Calculations with Stillinger-Weber in LAMMPS are carried out at several settings of biaxial strain in the (0001) plane in order to determine where the mean nearest-neighbour distance of Zn4CdSe3S2 (R3m) reaches 2.3954 Å, within 0.0020 Å. Calculations are available only at the following settings: -2.4, -1.2, 0, +1.2 and +2.4 %.

A first calculation is carried out at 0 %. It gives 2.4143 Å. With the value too high, the relation that stretching a crystal usually moves its atoms apart determines the side on which to continue. The run at -1.2 % returns 2.4045 Å.

A linear estimate based on the last two results places the target near -2.3 %. The run is made at the closest available setting, -2.4 %, and yields 2.3953 Å. This value agrees with the target of 2.3954 Å within the tolerance, so no further run is required.